**Screening crystals that contain potassium by minimum direct gap**

Which of 10 crystals that contain potassium has a minimum direct gap of 4.8 eV, within 0.2 eV? The minimum direct gap is calculated with HSE06 in VASP, one candidate at a time. The structures used here come from an earlier relaxation with PBE.

Each candidate comes with its mean atomic mass, which is already known:

| candidate | mean atomic mass (u) |
|---|---|
| K2HCl (R-3m) | 29 |
| KCdCl3 (Pnma) | 52 |
| K2CO3 (C2/c) | 23 |
| KLiPbN2 (P-4m2) | 56 |
| K2PtF6 (P-3m1) | 43 |
| RbKSn2I6 (P4/mmm) | 112 |
| KTaO3 (cubic perovskite) | 54 |
| K2Au2I3Br3 (Fmm2) | 109 |
| K5Br4Cl (I4/mmm) | 55 |
| KYTi2O6 (Amm2) | 32 |

Earlier results hold a useful trend for crystals that contain potassium. Their minimum direct gaps mostly fall as their mean atomic masses rise, so a higher mean atomic mass points to a smaller minimum direct gap, and this guides the choice.

For the first candidate, KTaO3, the result is 4.1 eV. The result is too low. With a lower mean atomic mass of 43 u, K2PtF6 is next and gives 4.7 eV. Its value matches the target of 4.8 eV within the tolerance, so this is the crystal we were looking for.